I am searching 12 crystals that contain oxygen for an electronic permittivity of 2.8, within 0.1, calculating one candidate at a time with LDA in VASP. The band gap for every candidate is known from previous runs. Here they are:

```
candidate	structure	band gap (eV)
LiO	P6_3/mmc	2.2
Sr3P2O8	R-3m	5.7
ScAlCu2O4	P-3m1	2.1
ZrGe2SnO6	P4/mmm	1.6
CO2	Fd-3m	3.9
SiO2	C222_1	5.5
HfO2	rutile	3.9
ZrO2	P2_1/c	3.6
Mg5ZnO6	P-3m1	3.7
Ca2CdO3	P-3m1	2.6
HfGeO4	Cmmm	1.6
BaCaTi2O6	I-42m	2.0
```

I go by a trend among crystals that contain oxygen: a larger band gap usually comes with a lower electronic permittivity. I started with SiO2 and got 2.3. That falls short, so I went to a smaller band gap with CO2 (3.9 eV): 2.9. Good enough: this crystal meets the target, and it took two runs.